This record asks which of 11 crystals that contain aluminium has a mean nearest-neighbour distance of 2.53 Å, to within 0.02 Å. The mean nearest-neighbour distance is calculated for one candidate at a time with LDA in VASP 6.6.1.

For reference, the mean atomic mass of every candidate is given below.

```
candidate             structure  mean atomic mass (u)
Sc2AlGa2N5                  R3m                    33
AlCuPbAs2                  Pmmm                    90
LaAlO3         cubic perovskite                    43
Al6AsP2N3                  P31m                    28
TaNbAl2Se8                 C2/m                    80
Nb3AlCuMo3                 Pmm2                    82
Al2SeS                      R3m                    41
Y2ScAlGaIn3N8                Cm                    48
Al4Ni3Cu                   Cmmm                    43
Al7Pd3                    Im-3m                    51
Al3Ga3Sb5N                 P3m1                    76
```

Earlier work on crystals that contain aluminium suggests that their mean atomic masses and mean nearest-neighbour distances mostly rise together, a higher mean atomic mass going with a larger mean nearest-neighbour distance. That guided the selection here. A first calculation for Al4Ni3Cu returns 2.47 Å. To bring the value up, a candidate with a higher mean atomic mass is needed. Y2ScAlGaIn3N8, whose mean atomic mass is 48 u, gives 2.23 Å. Y2ScAlGaIn3N8 did not follow the expected tendency and moved away from the target, so mean atomic mass is only a partial guide. Further candidates follow. With the result too low, the next choice is TaNbAl2Se8, which has a higher mean atomic mass (80 u). The calculation gives 2.49 Å. Taking the last two results as points on a straight line places the target at a mean atomic mass near 85 u. With 82 u, Nb3AlCuMo3 is the nearest remaining candidate. It gives 2.54 Å. The result lies within the tolerance, which makes this the crystal being looked for.